# Crystals of space group P3_121: picking one by its longitudinal speed of sound

We search 8 crystals of space group P3_121 for a longitudinal speed of sound of 2.34 km/s, within 0.06 km/s, calculating one candidate at a time with PBEsol in Quantum ESPRESSO 7.5.

The table gives the mean atomic mass of each candidate, which we know from the start:

\begin{tabular}{lr}
\hline
candidate & mean atomic mass (u) \\
\hline
HgTe & 164.09 \\
GeO2 & 34.88 \\
Se & 78.97 \\
GeS2 & 45.58 \\
BeF2 & 15.67 \\
BeCl2 & 26.64 \\
InPO4 & 34.96 \\
BeH2 & 3.68 \\
\hline
\end{tabular}

Earlier results for crystals of space group P3_121 show that those with a higher mean atomic mass mostly have a lower longitudinal speed of sound. We use that to pick which candidate to try. Our first calculation, for GeO2, gives a longitudinal speed of sound of 4.06 km/s. Too high. We move to a higher mean atomic mass and take Se, whose mean atomic mass is 78.97 u. It gives 3.17 km/s. That lands too high. We choose HgTe, which has a higher mean atomic mass of 164.09 u, and get 2.37 km/s. That is the one we want, so we stop the search after three runs.